Which of 9 crystals that contain titanium has a density of 7.14 g/cm³, within 0.10 g/cm³? Candidates were calculated one at a time using PBEsol+D3(BJ)+ATM in GPAW. The mean atomic mass of each candidate was already known and is listed below.

| candidate | structure | mean atomic mass (u) |
|---|---|---|
| TiO | Pm-3m | 32 |
| TiCo | CsCl type | 53 |
| TiC | rock salt | 30 |
| Ti3Sn | Cu3Au type | 66 |
| Ti3Nb | Cu3Au type | 59 |
| TiAl | CsCl type | 37 |
| TiSe | P4/nmm | 63 |
| Ti3Al | P-6m2 | 43 |
| Ti3Pt | Pm-3n | 85 |

For crystals that contain titanium, earlier results indicated that the density was mostly higher where the mean atomic mass was higher. The search made use of this.

1. Run one was done for TiC and gave 5.11 g/cm³.
2. To bring the value up, a higher mean atomic mass was needed. TiCo, at 53 u, was calculated and returned 7.20 g/cm³.

This crystal fulfilled the target, 7.14 g/cm³, and the search ended after two runs.